We search among 10 crystals that contain titanium for one with a volume per atom of 13.66 Å³. A difference of 0.10 Å³ is allowed. Each candidate is calculated in turn with SevenNet-0 in SevenNet. The mean atomic mass is already known for every candidate. The table lists it.

```json
[
  {"candidate": "Ba2TiRuO6 (Pmm2)", "mean atomic mass (u)": 51.96},
  {"candidate": "Ti4CrFe2Ir (R3m)", "mean atomic mass (u)": 68.42},
  {"candidate": "MgHfTiO5 (Amm2)", "mean atomic mass (u)": 41.33},
  {"candidate": "ZrTiO4 (Pmma)", "mean atomic mass (u)": 33.85},
  {"candidate": "TiNb2Co8W (P3m1)", "mean atomic mass (u)": 74.08},
  {"candidate": "Ti5Pt5Si2Ge3 (R3m)", "mean atomic mass (u)": 99.25},
  {"candidate": "TiTaCo2 (P4/mmm)", "mean atomic mass (u)": 86.67},
  {"candidate": "TiNbCo4 (Pmma)", "mean atomic mass (u)": 62.75},
  {"candidate": "Hf2Ti2VN5 (R3m)", "mean atomic mass (u)": 57.37},
  {"candidate": "HfTiC (R3m)", "mean atomic mass (u)": 79.46}
]
```

Earlier results for crystals that contain titanium show a pattern. Those with a higher mean atomic mass mostly have a larger volume per atom. We use this to choose the next candidate.

The search begins with TiNb2Co8W, which gives 12.47 Å³. Too low. We need a higher mean atomic mass, so we take TiTaCo2 (86.67 u). It gives 13.65 Å³. It is within the tolerance, so the search ends with this crystal.